We search 10 crystals of three elements for one with a minimum direct gap of 1.390 eV, within 0.050 eV. One candidate at a time is calculated with vdW-DF-cx in Quantum ESPRESSO. The crystal structures were relaxed beforehand with a different method, PBE+D3(BJ).

The following table shows each candidate with its known mean atomic mass.

```json
[
  {"candidate": "MoSeS (P-3m1)", "mean atomic mass (u)": 69},
  {"candidate": "WTeS (R3m)", "mean atomic mass (u)": 114},
  {"candidate": "WMoSe4 (P-6m2)", "mean atomic mass (u)": 99},
  {"candidate": "ZrNCl (R-3m)", "mean atomic mass (u)": 47},
  {"candidate": "WMoTe4 (P-6m2)", "mean atomic mass (u)": 132},
  {"candidate": "AlB7N8 (Imm2)", "mean atomic mass (u)": 13},
  {"candidate": "MoSeS (R3m)", "mean atomic mass (u)": 69},
  {"candidate": "Hf3Se2S4 (P3m1)", "mean atomic mass (u)": 91},
  {"candidate": "ZrMo2O8 (P-3m1)", "mean atomic mass (u)": 37},
  {"candidate": "MoTeS (R3m)", "mean atomic mass (u)": 85}
]
```

For crystals of three elements, earlier results give a useful rule: when the mean atomic mass is higher, the minimum direct gap is mostly smaller. The choice below follows this rule.

We start with AlB7N8, which gives 2.624 eV.

The result is above the target. The next choice is a crystal with a higher mean atomic mass: MoTeS, at 85 u. It gives 1.522 eV.

From the last two results, a straight line points to a mean atomic mass near 94 u. Hf3Se2S4 (P3m1) is nearest among those left, with 91 u, and gives 1.339 eV.

No crystal was found. To see why the search stops, compare two facts. First, the results so far and the search rule require a mean atomic mass between 85 u and 91 u. Second, none of the candidates not yet tried lies in that range. The result nearest to the range was 1.339 eV, for Hf3Se2S4 (P3m1).